The shear modulus across crystals that contain titanium: looking for a given value

Among 9 crystals that contain titanium, one with a shear modulus of 157.31 GPa is wanted. Results within 6.00 GPa count as a match. The shear modulus comes from PET-OMAD-S calculations in UPET, done for one candidate after another. For each candidate, the formation energy is already known from earlier work. The table shows these values.

| candidate | structure | formation energy (eV/atom) |
|---|---|---|
| TiGeSnC | P3m1 | 0.45 |
| Hf2TiCN2 | P3m1 | -1.66 |
| Ti2NbAl12Mo | Pmmm | -0.38 |
| Ti3VWC5 | R3m | -0.67 |
| TiNb2B6 | R-3m | -0.91 |
| Sc7Ti | P-6m2 | 0.04 |
| TiAl2Ru | F-43m | -0.53 |
| TiNbC2 | P-6m2 | -0.54 |
| TiVC2 | P4/mmm | -0.74 |

We use a trend to guide the search. For crystals that contain titanium, earlier results link a higher formation energy to a lower shear modulus in most cases.

The first crystal to be calculated is TiAl2Ru. It gives 44.60 GPa. The value lies below the target. A crystal with a lower formation energy is therefore next. This is Hf2TiCN2, at -1.66 eV/atom. The result is 168.19 GPa. This is too high. The next choice is TiNb2B6, which has a higher formation energy of -0.91 eV/atom. Its result is 206.91 GPa. The result for TiNb2B6 is further from the target than before. The rule of thumb predicted the opposite. So the formation energy does not explain everything. The search continues from here. Since the value is too high, the search moves to a higher formation energy. The next candidate is Ti3VWC5, with -0.67 eV/atom. It gives 159.89 GPa. The target is met by Ti3VWC5, with 159.89 GPa. It took four runs to get there.